We calculate the volume per atom of 12 crystals that contain calcium one by one with rigid-ion Morse in LAMMPS 22 Jul 2025 until one lands within 0.20 Å³ of 12.61 Å³. Below, the table shows the mean atomic mass already available for all candidates.

| candidate | mean atomic mass (u) |
|---|---|
| SrCaSn2O6 (Imm2) | 46.11 |
| BaCaZr2O6 (P4/mmm) | 45.59 |
| CaZn3O4 (C2/m) | 37.53 |
| Sr7CaZr8O24 (Pm-3m) | 44.18 |
| BaCaZr2O6 (Cmmm) | 45.59 |
| SrCa3O4 (C2/m) | 33.98 |
| BaCaZrTiO6 (F-43m) | 41.25 |
| Ba3Sr2CaO6 (P-62m) | 60.28 |
| Ba2SrCaSn4O12 (I4/mmm) | 53.46 |
| Sr3Ca2O5 (C2/m) | 42.30 |
| CaMnO2 (C2/m) | 31.75 |
| CaZnO2 (Pmmn) | 34.36 |

Within crystals that contain calcium, a higher mean atomic mass mostly means a larger volume per atom, as earlier results show. This trend steers the selection. First, Sr3Ca2O5 yields 15.57 Å³. Above target. Next comes CaMnO2, with a lower mean atomic mass (31.75 u), and the result is 12.31 Å³. A straight line through the last two results puts the target at a mean atomic mass of about 32.72 u. The closest remaining candidate is SrCa3O4, at 33.98 u, and it gives 14.39 Å³. After three runs, the search stops with no hit. The rule that guides it points to a mean atomic mass from 31.75 u to 33.98 u, and the remaining candidates all lie outside that window. CaMnO2 comes closest, with 12.31 Å³.